The question addressed here is which of 14 crystals that contain tin has a formation energy of -2.16 eV/atom, within 0.08 eV/atom. The formation energy is calculated with PBE+U in VASP for one candidate at a time. The volume per atom of each candidate, known from earlier calculations, is listed in the following table.

```
candidate              volume per atom (Å³)
Na2CoSnO4 (Pc)                         15.2
GdCr6Sn6 (Cmmm)                        19.0
GdNi3Sn6 (Pmmn)                        21.0
NiSnSbF7 (Cmcm)                        14.9
Eu2SnP2 (Ibam)                         28.8
Mn3SiSn3O8 (Cmc2_1)                    19.7
Sr2Eu2Pd7Sn9 (P-4m2)                   24.4
GdCoSn4 (Pmma)                         24.3
Eu5Ni6Sn14Pb4 (F-43m)                  24.8
LiEu2Sn7 (P-4m2)                       30.2
CdNi3Sn4O12 (Im-3)                     11.8
KCrSnO4 (Cc)                           18.3
La3Mn5SnO14 (P321)                     14.1
KFeSnO4 (Pnma)                         20.5
```

The choice of candidates is guided by earlier results for crystals that contain tin, in which the formation energy is mostly higher where the volume per atom is larger.

Starting with Eu2SnP2, the calculation gives a formation energy of -0.64 eV/atom. The result lies above the target, so the next candidate should have a smaller volume per atom. This is Mn3SiSn3O8, whose volume per atom is 19.7 Å³, and it yields -1.87 eV/atom. A straight line through the last two results puts the target at a volume per atom of about 17.6 Å³. Among the remaining candidates, KCrSnO4 comes nearest, with 18.3 Å³, and it gives -1.91 eV/atom. With the value too high, the next choice is Na2CoSnO4, which has a smaller volume per atom of 15.2 Å³ and gives -1.80 eV/atom. This result for Na2CoSnO4 departs from the expected trend and moves away from the target, a sign that other factors besides the volume per atom play a part. The search is therefore continued. With the value too high, the next choice is La3Mn5SnO14, which has a smaller volume per atom of 14.1 Å³ and gives -2.51 eV/atom. With the value too low, the next choice is NiSnSbF7, which has a larger volume per atom of 14.9 Å³ and gives -2.14 eV/atom. This crystal thus meets the target of -2.16 eV/atom, which concludes the search.